In this part I wanted to find out at which biaxial strain in the (100) plane the minimum direct gap of SiO2 (rutile) reaches 7.910 eV, within 0.040 eV. To answer this I ran calculations with HSE06@PBE in GPAW. All structures were taken from an earlier relaxation with PBEsol. Runs were possible only at -1.6, -0.8, 0, +0.8 and +1.6 %, so I had to choose from these values.

I began with a run at 0 %, which gave 7.516 eV. With the value too low and only one point so far, I needed a second run to see the trend. At +0.8 % I got 7.327 eV. A straight line through the last two runs reaches the target at about −1.67 %. The nearest setting I could use was −1.6 %, and it gave 7.928 eV. That is close enough to the target of 7.910 eV, and the search ended after three runs.